This entry records the search for a crystal, among 10 crystals that contain hafnium, with a longitudinal speed of sound of 7.33 km/s, within 0.10 km/s. The longitudinal speed of sound is calculated with PET-OMat-S in UPET, one candidate at a time. The table below gives the known mean atomic mass for every candidate.

| candidate | structure | mean atomic mass (u) |
|---|---|---|
| HfTi3CrN5 | I4mm | 44.4 |
| ZrHfTi2Si4 | Pm | 59.7 |
| Hf4Si3Ge | P2/m | 108.9 |
| HfTi2C3 | P-3m1 | 51.7 |
| Hf2NiRu | Immm | 129.2 |
| HfTa2CrN4 | P3m1 | 81.1 |
| HfTi7Si8 | Cm | 46.1 |
| Hf3NbO8 | Amm2 | 63.0 |
| HfTaC2 | P-4m2 | 95.9 |
| HfNbSiC | R3m | 77.9 |

For crystals that contain hafnium, previous results show a tendency for the longitudinal speed of sound to be lower where the mean atomic mass is higher. This is used to guide the search.

1. Hf3NbO8 is taken as the starting candidate, and its longitudinal speed of sound is found to be 5.22 km/s.
2. Too low. The search turns to HfTi3CrN5, whose mean atomic mass of 44.4 u is lower, and finds 7.68 km/s.
3. A straight line through the last two results puts the target at a mean atomic mass of about 47.0 u. Among the remaining candidates, HfTi7Si8 comes nearest, with 46.1 u, and it gives 7.30 km/s.

HfTi7Si8 meets the target, with 7.30 km/s, after three runs.